Searching crystals of three elements for a wanted isotopically pure lattice thermal conductivity at 300 K

Using PBEsol in Quantum ESPRESSO 7.5, the isotopically pure lattice thermal conductivity at 300 K was calculated for one candidate at a time, to find which of 11 crystals of three elements reaches 31.32 W/(m K), within 7.00 W/(m K). For reference, here is the Debye temperature of every candidate, taken from previous calculations.

| candidate | structure | elastic Debye temperature (K) |
|---|---|---|
| NaNbSe2 | P6_3/mmc | 333.4 |
| B4P3N | P-43m | 1166.9 |
| Sr2HgN2 | I4/mmm | 292.4 |
| ScIn2N3 | Immm | 549.5 |
| NaCoO2 | R-3m | 675.8 |
| MgZn2O3 | I-4m2 | 432.6 |
| ScAuO2 | P6_3/mmc | 320.9 |
| Sr3SbN | Pm-3m | 316.9 |
| ZrSiC2 | P3m1 | 484.8 |
| RbTlO2 | R-3m | 251.2 |
| B2SbAs | R3m | 548.3 |

The choice is guided by earlier results for crystals of three elements. In these, crystals with a higher Debye temperature mostly also have a higher isotopically pure lattice thermal conductivity at 300 K. A first calculation for ScIn2N3 yields an isotopically pure lattice thermal conductivity at 300 K of 11.32 W/(m K). The value falls short, which points to a crystal with a higher Debye temperature. Next is NaCoO2 (675.8 K), giving 36.11 W/(m K). That matches the target of 31.32 W/(m K), and the search ends with this crystal.